Finding a crystal with a target band gap among crystals that contain zirconium

The task is to pick out, from 10 crystals that contain zirconium, one that has a band gap of 2.778 eV within 0.100 eV. We calculate the band gap for a single candidate at a time with PBEsol, run in GPAW 26.7.0. It is important to know that the atomic positions and cell shapes came from an earlier relaxation with PBE. Before calculating anything, we collect the known mean atomic mass of every candidate in a table.

| candidate | structure | mean atomic mass (u) |
|---|---|---|
| Zr4HfNb2N7 | C2/m | 59.1 |
| Zr4H7O | P-43m | 32.3 |
| Sr2ZrTiO6 | Pmm2 | 41.0 |
| ZrGeTe | P4/nmm | 97.2 |
| Zr3Ti4TaSi8 | Pmm2 | 54.4 |
| Sr2ZrRuO6 | P4/mmm | 46.4 |
| ZrTi3O8 | Cm | 30.2 |
| BaNaZrBiO6 | F-43m | 55.7 |
| NaLi2ZrCuSe4 | P-42m | 56.4 |
| ZrSi2N4 | I-42d | 29.1 |

For crystals that contain zirconium, earlier results suggest that a higher mean atomic mass usually goes together with a smaller band gap. This gives us a useful hint about which candidate to try next.

We begin with NaLi2ZrCuSe4, whose band gap comes out as 1.978 eV. That falls short of the target, so we move to a lower mean atomic mass and calculate Sr2ZrTiO6 (41.0 u). The result is 2.484 eV. A linear estimate from the last two results gives a mean atomic mass of about 32.1 u. The closest remaining candidate is Zr4H7O, at 32.3 u. The result is 0.000 eV. With Zr4H7O, the value went the wrong way, so the mean atomic mass cannot be the only thing that counts. The search goes on. To bring the value up toward the target, we pick a crystal with a lower mean atomic mass, namely ZrSi2N4 with 29.1 u. It yields 2.717 eV. That is close enough to 2.778 eV, which makes this crystal the one we wanted. We needed four runs to find it.